We now ask which of 8 crystals that contain platinum has a density of states near the Fermi level of 0.053 states/eV per atom, within 0.010 states/eV per atom, calculating the density of states near the Fermi level for one candidate at a time with HSE06 in VASP. All crystal structures had first been relaxed with r2SCAN, and the calculations were then carried out on those structures.

The mean atomic mass of each candidate is known beforehand and is listed below.

```
candidate           mean atomic mass (u)
GaPt (CsCl type)                     132
PtS (rock salt)                      114
NbPt (Pmma)                          144
AlPt3 (Cu3Au type)                   153
PtSe2 (Pnnm)                         118
PtSi4 (Ccce)                          61
AlPt4 (I4/m)                         161
PtRu (WC type)                       148
```

Among crystals that contain platinum, a higher mean atomic mass has mostly gone together with a higher density of states near the Fermi level in earlier results. We use this trend to decide which candidate to try next.

1. The search opens with GaPt, whose calculated density of states near the Fermi level is 0.310 states/eV per atom.
2. As the last result is too high, we pick PtSe2, whose mean atomic mass of 118 u is lower, and find 0.333 states/eV per atom.
3. Against the rule of thumb, the result for PtSe2 moved away from the target, so the mean atomic mass alone does not settle the matter. We proceed with the next step. Since the result is too high, PtSi4 comes next. Its mean atomic mass of 61 u is lower. The calculation gives 0.054 states/eV per atom.

With this result inside the tolerance, we have found the crystal we were looking for.